Dependence of the minimum direct gap of ZnS (R3m) on strain along [11-20] under uniaxial stress

At which strain along [11-20] under uniaxial stress does the minimum direct gap of ZnS (R3m) equal 3.499 eV, within 0.007 eV? G0W0@r2SCAN calculations in VASP 6.6.1 are used to answer this. The geometries were taken from earlier relaxations with r2SCAN. Runs are available at 0, +1.2, +2.4 and +3.6 % and at no intermediate or further settings.

Starting at 0 %, the calculated value is 3.580 eV. The first run used a setting at one end of the available range, and the result was too high. Only settings on one side are therefore left, and +1.2 % was run next. It gave 3.542 eV. From the last two runs, a linear estimate gives roughly +2.6 %. The next run is therefore at +2.4 %, the nearest possible setting, and gives 3.496 eV. The target is reached at +2.4 %, where the value is 3.496 eV.